The aim here is to find the biaxial strain in the (001) plane at which the mean nearest-neighbour distance of Al2GaBP4 (Pm) reaches 2.219 Å, within 0.001 Å. Calculations with MACE-MPA-0 in MACE provide the answer. Runs are available at -2, -1, 0, +1 and +2 % and at no other settings.

The first run, at 0 %, gives 2.208 Å. It is known that stretching a crystal usually moves its atoms apart. Since the value found so far is too low, the search shifts accordingly to +1 %, where the result is 2.214 Å.

On a linear estimate, the target lies at about +1.8 %. The nearest setting that can be used is +2 %, and it gives 2.220 Å. With that, the target of 2.219 Å is met within the tolerance, and three runs turned out to be enough.